Matching a wanted mean nearest-neighbour distance within crystals that contain arsenic

This search looks for a crystal with a mean nearest-neighbour distance of 2.740 Å, within 0.020 Å, among 11 crystals that contain arsenic. Each candidate in turn gets an LDA calculation in GPAW.

The following table gives the mean atomic mass of the candidates, known before the search.

```
candidate	structure	mean atomic mass (u)
Al6As5P	P3m1	47.3
Cu3BiAs2P	P-6m2	82.9
LiBeAs	P4/nmm	30.3
Al5GaAsPN4	P3	30.5
BaLiAs	P-6m2	73.1
AsTe	rock salt	101.3
Al3Ga3AsP5	P3m1	43.3
In4As3P	Pc	89.4
NaAsSe2	R3m	64.0
PdAsS	P2_13	71.1
NbAs	I4_1md	83.9
```

The choice follows a trend in earlier results for crystals that contain arsenic: where the mean atomic mass is higher, the mean nearest-neighbour distance is mostly larger as well.

First, we calculate Al6As5P and obtain 2.417 Å.

To bring the result up toward the target, we choose a higher mean atomic mass: BaLiAs with 73.1 u, giving 2.844 Å.

A straight line through the last two results puts the target at a mean atomic mass of about 66.8 u. Of the remaining candidates, NaAsSe2 comes nearest (64.0 u) and gives 2.744 Å.

This meets the target of 2.740 Å, and the search stops after three runs.